The aim is a volume per atom of 11.187 Å³ (tolerance 0.007 Å³) for MgZnO2 (P-6m2), to be reached by adjusting the biaxial strain in the (10-10) plane. All runs are carried out with SIESTA at the WC level. The available settings are restricted to -1.5, -1, -0.5 and 0 %.

The first run, at 0 %, gives 11.235 Å³.

The current value being too high, the next setting is taken on the side indicated by the fact that stretching a crystal usually gives it more volume. At -0.5 %, 11.191 Å³ is found. The target of 11.187 Å³ is thus reached within the tolerance, and the search ends here.